Reaching a target film height in In3Se2S (single layer) by adjusting the share of In replaced by Al

We want to find the share of In replaced by Al at which In3Se2S (single layer) has a film height of 4.984 Å, give or take 0.020 Å. To find it, we run PBE calculations in VASP. The available settings are limited to 0, 33.3, 50, 83.3 and 100 %.

At 33.3 %, the first calculation yields 5.290 Å.

Since the value is too high and one run shows no direction, we add a run at 50 %. It comes out at 5.244 Å.

The last step went the right way but not far enough, so we go on to 83.3 %. It gives 5.062 Å.

The last two runs, joined by a straight line, put the target at roughly 98 %. At 100 %, the closest setting to that, the result is 4.993 Å.

This is close enough to the target, and no further runs are needed.